### Selection from crystals of space group P-3m1 that contain tin by mean nearest-neighbour distance

To identify which of 10 crystals of space group P-3m1 that contain tin reaches a mean nearest-neighbour distance of 2.7792 Å within 0.0300 Å, the mean nearest-neighbour distance is calculated candidate by candidate with PBEsol as implemented in VASP.

The table below lists the known mean atomic mass of each candidate.

```
candidate,mean atomic mass (u)
Ba3RuSn2O9,60
GeSn,96
Sn2PbTe3,138
Mn3Ga2Co6Sn,65
Sc9InSn2B3,53
Cu5AuSn6,102
Ge2SnTeSe2,92
HfSn2O6,57
SrNb2Sn3O9,52
AgPdSn2,113
```

Among crystals of space group P-3m1 that contain tin, a higher mean atomic mass has been found in earlier results to go mostly with a larger mean nearest-neighbour distance, and the selection was guided accordingly.

For HfSn2O6, the first crystal calculated, the mean nearest-neighbour distance comes out as 2.1753 Å. This result is too low, so a crystal with a higher mean atomic mass is taken next: AgPdSn2, with a mean atomic mass of 113 u. It gives 2.7386 Å. To raise the result, a crystal with a higher mean atomic mass is selected: Sn2PbTe3 (138 u). Its calculation yields 3.1591 Å. After three runs, the search was concluded without a match. A mean atomic mass between 113 u and 138 u is indicated for the sought crystal by the guiding rule and the data collected, but no untried candidate lies within that range. The nearest result was that of AgPdSn2, 2.7386 Å.